This section determines the biaxial strain in the (100) plane for which NbCr2WN2 (P4/nmm) attains a mean nearest-neighbour distance of 2.056 Å, to within 0.002 Å, using PBE calculations in the unnamed plane-wave code. It should be kept in mind that the runs are restricted to the settings -1.5, -0.75, 0, +0.75 and +1.5 %.

The initial run is made at 0 % and gives 2.065 Å. So far the value is too high. Since stretching a crystal usually moves its atoms apart, the next setting should lie on the side that corrects this, and -1.5 % was chosen. It gave 2.048 Å.

By a linear estimate from the two most recent runs, the target lies at about -0.79 %. The calculation at the nearest available setting, -0.75 %, gives 2.057 Å. The value now agrees with the target of 2.056 Å within the tolerance, and the search is complete after three runs.